Finding a crystal with a chosen elastic constant C11 among crystals of space group P3m1 that contain phosphorus

For a set of 12 crystals of space group P3m1 that contain phosphorus, the task is to find one with an elastic constant C11 of 93 GPa, within 5 GPa. Candidates are calculated one by one with PBEsol in the unnamed code.

For each candidate, the formation energy was already available from earlier calculations:

| candidate | formation energy (eV/atom) |
|---|---|
| GaBP2 | −0.16 |
| In4AsP3 | −0.19 |
| Al2GaB3P6 | −0.20 |
| In6Sb3As2P | −0.10 |
| Ga6As5P | −0.31 |
| In3Sb2P | −0.07 |
| Al2Ga4P3N3 | −0.46 |
| Al5GaP3N3 | −0.68 |
| TiTaMoP3 | −0.98 |
| AlIn2Sb2P | −0.13 |
| Ga2InBi2P | 0.05 |
| Al2BiP | −0.11 |

Earlier results for crystals of space group P3m1 that contain phosphorus show that those with a higher formation energy mostly have a lower elastic constant C11. This was used to guide the choice of the next candidate.

1. For the first candidate, TiTaMoP3, the result is 268 GPa.
2. The result is above the target, so we choose a crystal with a higher formation energy, namely Al2GaB3P6 (−0.20 eV/atom). It gives 206 GPa.
3. The value lies above the target. The next candidate, Ga2InBi2P, has a higher formation energy of 0.05 eV/atom and gives 69 GPa.
4. A linear estimate from the last two results points to a formation energy of about 0.01 eV/atom. The closest remaining candidate is In3Sb2P, with −0.07 eV/atom, which gives 80 GPa.
5. A straight line through the last two results suggests a formation energy near −0.21 eV/atom. Of those remaining, In4AsP3 (−0.19 eV/atom) is closest, and it gives 108 GPa.
6. From a straight line through the last two results, the target should lie at a formation energy of about −0.13 eV/atom. AlIn2Sb2P, at −0.13 eV/atom, is the nearest of those left and gives 90 GPa.

This crystal meets the target within the tolerance, which ended the search after six runs.